# Finding the biaxial strain in the (0001) plane that gives BeO (wurtzite) the wanted mean nearest-neighbour distance

I looked for the biaxial strain in the (0001) plane that brings the mean nearest-neighbour distance of BeO (wurtzite) to 1.652 Å, within 0.001 Å, using PBEsol in VASP. Keep in mind that runs are only possible at -1, -0.5, 0, +0.5 and +1 %, so the answer has to be one of those settings.

The first run, at 0 %, gives 1.646 Å. As the value is too low and stretching a crystal usually moves its atoms apart, the search shifts to +1 %. That run gave 1.654 Å. Between 0 % and +1 % the value crosses the target, so +0.5 % is next. It comes out at 1.652 Å. That's within the tolerance, so the search is done.